**A search among crystals of four elements for a chosen minimum direct gap**

My question here is which of 10 crystals of four elements reaches a minimum direct gap of 0.59 eV, with a tolerance of 0.04 eV. I answered it by calculating candidates one after another with LDA in GPAW. I begin with the volume per atom of the candidates, known from earlier calculations and given in the table below.

| candidate | volume per atom (Å³) |
|---|---|
| MgTiB2O6 (R-3) | 8.801 |
| YTaGe2O6 (Fm-3m) | 13.520 |
| GaCuTeSe (I2_12_12_1) | 23.363 |
| BaAlGeH (P3m1) | 20.207 |
| HfAl2CdO6 (P-3m1) | 10.872 |
| Y2AlInN4 (P3m1) | 14.911 |
| Cs2InAgCl6 (Fm-3m) | 26.447 |
| ScAlInN3 (I4mm) | 10.558 |
| Zn2Cd2SeS3 (P3m1) | 21.795 |
| InSbTeSe2 (R3m) | 26.255 |

In earlier results for crystals of four elements, the volume per atom and the minimum direct gap have mostly moved in opposite directions, a larger volume per atom going with a smaller minimum direct gap. I follow this trend in picking the next candidate. The first candidate is Y2AlInN4, with a minimum direct gap of 1.28 eV. Since the value exceeds the target, the next candidate should have a larger volume per atom. I chose BaAlGeH (20.207 Å³) and obtained 1.21 eV. Too high. The next choice is therefore InSbTeSe2, with a larger volume per atom of 26.255 Å³. Its result is 0.91 eV. As the value is too high, I went on to Cs2InAgCl6, whose volume per atom of 26.447 Å³ is larger. The calculation gives 0.60 eV. I thus arrive at Cs2InAgCl6, whose value of 0.60 eV meets the target of 0.59 eV.